At which biaxial strain in the (001) plane does the mean nearest-neighbour distance of ZrHfTi2Si8 (Cm) reach 2.5437 Å, within 0.0010 Å? I answer this with PET-OMAD-S calculations in UPET. Only the settings -0.5, 0, +0.5 and +1 % can be calculated here.

I start at 0 %, which gives 2.5243 Å. The value so far is too low. Since stretching a crystal usually moves its atoms apart, I moved to +1 %, which gave 2.5436 Å. This falls within the tolerance, so I ended the search.